A crystal with a maximum gap near the Fermi level of 1.08 eV, within 0.08 eV, was searched for among 10 indium-doped crystals. To this end, the maximum gap near the Fermi level was computed with the unnamed code, using PBEsol, for one candidate at a time. The distance to the site's neighbours of each candidate, as known from earlier calculations, is listed in the following table.

| candidate | crystal structure | defect | mean distance to neighbours (Å) |
|---|---|---|---|
| MgZnO2 | P3m1 | In-doped, cell of 36 atoms | 2.092 |
| GeAsSe | – | In-doped, sheet, cell of 24 atoms | 2.628 |
| Ge3N4 | P31c | In-doped, cell of 28 atoms | 2.056 |
| SrSnS3 | Pnma | In-doped, cell of 40 atoms | 2.630 |
| LiGe2N3 | Cmc2_1 | In-doped, cell of 36 atoms | 2.092 |
| Cu2SiS3 | Cc | In-doped, cell of 36 atoms | 2.452 |
| TiZnO3 | R3c | In-doped, cell of 40 atoms | 2.171 |
| CaV2O5 | Pmmn | In-doped, cell of 32 atoms | 1.961 |
| ZnCu2SiS4 | Pmn2_1 | In-doped, cell of 32 atoms | 2.624 |
| BaAu2SnS4 | C222_1 | In-doped, cell of 32 atoms | 2.488 |

Earlier results for indium-doped crystals show that those with a larger distance to the site's neighbours mostly have a smaller maximum gap near the Fermi level. This trend was used to guide the choice of candidates. A value of 0.58 eV was obtained for the first candidate, In-doped BaAu2SnS4. Since the value fell short of the target, In-doped Cu2SiS3, with a smaller distance to the site's neighbours of 2.452 Å, was calculated next, yielding 1.05 eV. This crystal matches the target of 1.08 eV within the tolerance and was accordingly taken as the result of the search.